# Selecting among crystals that contain aluminium by effective hole mass

Which of 12 crystals that contain aluminium has an effective hole mass of 0.62 mₑ, within 0.02 mₑ? The effective hole mass is determined for one candidate at a time with GPAW 26.7.0 using r2SCAN+D3(BJ). The geometries entering these calculations stem from an earlier relaxation with PBEsol. As a starting point, the band gap of every candidate is available from earlier calculations, and these values are given in the following table.

```
candidate,band gap (eV)
LiAlO2 (R-3m),7.4
AlBAsN (R3m),0.6
Al4AsP3 (P-43m),1.6
AlGa7As5P3 (Cm),1.5
AlGa3Sb2P2 (Pmm2),0.6
Al3SbAs2 (I-4m2),1.5
GaAlP2 (P-4m2),1.9
GaAlN2 (Pmc2_1),3.7
GaAlP2 (Cm),1.9
Ba3Al3SiGe2H3 (R3),0.9
Al2InSb3 (I-4m2),1.3
Al2Ga2SbAs3 (Amm2),0.7
```

Earlier results for crystals that contain aluminium show that those with a larger band gap mostly have a larger effective hole mass, and this trend guided the choice of candidates.

The first calculation, for GaAlP2 (Cm), returns 0.29 mₑ.

The value lies below the target, which points to a candidate whose band gap is larger. For GaAlN2, with 3.7 eV, the result is 0.62 mₑ.

This value matches the target of 0.62 mₑ within the tolerance, so this crystal is the one sought.